# Search over share of Au replaced by Ni for a set density in AuSn (NiAs type)

We want the share of Au replaced by Ni that brings the density of AuSn (NiAs type) to 10.6 g/cm³, give or take 0.1 g/cm³. Calculations with PBEsol, run in the unnamed plane-wave code, are used to find it. Only 0, 16.7, 50, 83.3 and 100 % are on offer as run settings.

At 16.7 % the calculation returns 11.3 g/cm³. That is too high, and one run does not show which way to go, so a second run is made at 50 %. It gives 10.7 g/cm³. That is within the tolerance of the target, so the search stops here after two runs.